Out of 9 films with (110) faces, we look for one with an electron affinity of 4.0 eV, within 0.1 eV, and compute the electron affinity one candidate at a time with PBE in VASP. The geometry comes from another method: we relax each crystal structure with PBEsol before computing anything else. Here is the band gap for each candidate, taken from earlier calculations.

| candidate | crystal structure | film | band gap (eV) |
|---|---|---|---|
| YInP2(110) | – | 8 Å, Y at the surface | 0.6 |
| Sn(110) | diamond | 11.5 Å, H-capped | 0.4 |
| ZrO2(110) | I4_1/amd | 4.2 Å | 2.7 |
| Li3Al3Cl2F10(110) | – | 9 Å, Cl at the surface | 5.4 |
| CdGeP2(110) | I-42d | 4.0 Å | 1.3 |
| InP(110) | zinc blende | 4.2 Å | 1.8 |
| Mg2P2O7(110) | C2/m | 15.0 Å | 5.0 |
| Sc2Si2O7(110) | C2/m | 5.1 Å | 3.8 |
| TaBiO4(110) | I4_1/amd | 5.3 Å | 3.2 |

Among films with (110) faces, a larger band gap mostly goes with a smaller electron affinity, judging by earlier results. That guides our choice here.

1. We begin with YInP2(110) and get 3.8 eV.
2. That is too low, so we pick a crystal with a smaller band gap: Sn(110), at 0.4 eV, which gives 4.1 eV.

That matches what we want, so this crystal is our answer.